Which of 11 crystals of three elements has a band gap of 1.55 eV, within 0.20 eV? We calculate the band gap one candidate at a time with SCAN in VASP.

The mean atomic masses of the candidates, known in advance, are:

```
candidate	structure	mean atomic mass (u)
Y2CdS4	spinel	59.78
TiPbO4	Cmmm	53.18
GaBP2	P-4m2	35.62
CsGeI3	cubic perovskite	117.25
LaYO3	P2/m	55.16
Ca2PI	P3m1	59.51
MgSc2Tl	Heusler	79.65
Ni2RuSn	Heusler	84.29
SiGe5Sn2	Pm	78.58
ScAl3O6	Cm	22.19
Ge2Pb5C3	P3m1	121.73
```

The choice is guided by earlier results for crystals of three elements: where the mean atomic mass is higher, the band gap is mostly smaller. We begin with Ca2PI, which gives 2.38 eV. This is too high, so the next candidate has a higher mean atomic mass: SiGe5Sn2, with 78.58 u. It gives 0.00 eV. From the last two results, a linear estimate points to a mean atomic mass of roughly 66.16 u. Among those left, Y2CdS4 is closest with 59.78 u. It returns 1.55 eV. With this, the crystal that was looked for is found.